### Finding a crystal with the right transverse speed of sound among crystals with the half-Heusler structure that contain antimony

The question here is which of 8 crystals with the half-Heusler structure that contain antimony has a transverse speed of sound of 2.671 km/s, within 0.020 km/s. We calculate the transverse speed of sound one candidate at a time with LDA in GPAW. Here is the volume per atom for each candidate, known from earlier calculations:

| candidate | volume per atom (Å³) |
|---|---|
| YPtSb | 22.578 |
| TiRhSb | 18.200 |
| ScPtSb | 20.372 |
| TiIrSb | 18.497 |
| TaFeSb | 16.535 |
| ScNiSb | 17.647 |
| LuPdSb | 21.505 |
| ScPdSb | 20.137 |

For crystals with the half-Heusler structure that contain antimony, earlier results suggest that a larger volume per atom mostly goes with a lower transverse speed of sound. That tells us which candidate to try.

1. Starting with YPtSb, the transverse speed of sound is 2.362 km/s.
2. As the result falls short of the target, ScPtSb, with a smaller volume per atom of 20.372 Å³, is calculated next and gives 2.490 km/s.
3. The linear estimate from the last two results is a volume per atom of about 17.253 Å³. We take ScNiSb (17.647 Å³), the closest one left, and get 3.327 km/s.
4. Linearly, the last two results point to a volume per atom near 19.783 Å³. The closest candidate still open is ScPdSb at 20.137 Å³, which gives 2.681 km/s.

That matches the target of 2.671 km/s, and we can stop after four runs.